## On the choice of strain along [100] under uniaxial stress that gives SnSiO4 (Cmmm) a desired minimum direct gap

We ask what strain along [100] under uniaxial stress brings the minimum direct gap of SnSiO4 (Cmmm) to 2.90 eV, allowing a deviation of 0.01 eV. The answer is sought through calculations with r2SCAN in VASP 6.6.1. It should be kept in mind that the available settings are restricted to -1.6, -0.8, 0, +0.8 and +1.6 %, and no calculation can be performed between or beyond them.

Starting at 0 %, one obtains 2.98 eV. The result exceeds the target. With only one run it is not yet known which way the setting should change, so a second run follows at −1.6 %, and it yields 3.13 eV. Drawing a straight line through the last two points, one expects the target near +0.85 %. The run at +0.8 %, the nearest setting to this, yields 2.90 eV. This lies within the tolerance, and the search ends here.